I want the transverse strain of Cr2Al (I4/mmm) to come to 0.55 %, within 0.05 %, and I search for the strain along [100] under uniaxial stress that achieves this with PET-MAD-S 1.6 calculations in UPET. For this exercise, runs are possible at -2, -1, +1 and +2 % only.

The first calculation is at −1 %. It gives 0.27 %. With the value too low, I look at what we know: a crystal that is stretched in one direction usually shrinks across it. This points me to −2 %, and that run gives 0.56 %. Close enough: the search finishes here, after two runs in total.